The task is to find, among 14 crystals that contain mercury, a crystal whose effective electron mass lies within 0.020 mₑ of 0.991 mₑ. Candidates are calculated one after the other with PBE in VASP 6.6.1. The following table lists the band gap of each candidate, taken from earlier calculations.

\begin{tabular}{lrr}
\hline
candidate & structure & band gap (eV) \\
\hline
Zn7HgSe8 & Pm & 0.638 \\
CaLa4HgSe8 & I-4 & 0.444 \\
Mg3HgTe4 & R3m & 0.673 \\
Mg2Cd2HgTe5 & P3m1 & 0.316 \\
In2HgSe4 & I-4 & 0.623 \\
MgHgC2O6 & R-3 & 1.991 \\
MgHgS2 & R3m & 0.730 \\
BaHgGeSe4 & Ama2 & 1.355 \\
CaZn2HgS4 & P3m1 & 0.982 \\
K2Hg3Ge2Te8 & C2 & 0.696 \\
In2HgAs2Br2 & C2 & 1.253 \\
Zn3Be2Hg3S8 & P3m1 & 0.344 \\
RbHg2BO3F2 & R32 & 0.956 \\
MgZnCdHgTe4 & I-4 & 0.673 \\
\hline
\end{tabular}

For crystals that contain mercury, earlier results indicate that the band gap and the effective electron mass tend to rise together: a larger band gap mostly means a larger effective electron mass. The choice of candidates follows this.

For the first candidate, Zn3Be2Hg3S8, the calculated effective electron mass is 0.125 mₑ. This is too low, so a crystal with a larger band gap is next: BaHgGeSe4, whose band gap is 1.355 eV. It gives 0.504 mₑ. The result is too low. Turning to a larger band gap, the next candidate is MgHgC2O6 (1.991 eV), which gives 0.998 mₑ. The crystal therefore meets the condition, and no further candidates need to be checked.